Among 14 crystals that contain gold, one with a maximum zone-centre phonon frequency without LO shift of 94.87 cm⁻¹, within 7.00 cm⁻¹, was sought. Each candidate was calculated in turn with PET-OMAD-S in UPET.

The table below gives the known mean atomic mass of each candidate.

| candidate | mean atomic mass (u) |
|---|---|
| CdAu3 (Cu3Au type) | 175.8 |
| Au3PtSn4 (P2/m) | 157.6 |
| Zn2AgAu (Heusler) | 108.9 |
| LaAu3 (P4/mmm) | 182.5 |
| CuAu5Sn6 (P-3m1) | 146.7 |
| InCuAu2Sn (P3m1) | 138.2 |
| AuSb2 (Pa-3) | 146.8 |
| AuBi4 (Ccce) | 206.6 |
| Cs2InAuCl6 (P4/mmm) | 79.0 |
| InCuAu2Sb (P3m1) | 138.8 |
| In2AuSn2 (I4/mmm) | 132.8 |
| CdAu3Pb (P3m1) | 182.1 |
| TiInAu (half-Heusler) | 119.9 |
| Li2AuP (Cmcm) | 60.5 |

Among crystals that contain gold, a higher mean atomic mass mostly went with a lower maximum zone-centre phonon frequency without LO shift in earlier results, and the search made use of this.

1. The search began with CdAu3, whose maximum zone-centre phonon frequency without LO shift came out as 145.68 cm⁻¹.
2. This was too high, so a crystal with a higher mean atomic mass came next: AuBi4, with a mean atomic mass of 206.6 u. It gave 93.22 cm⁻¹.

This crystal met the target of 94.87 cm⁻¹ and was therefore the one sought.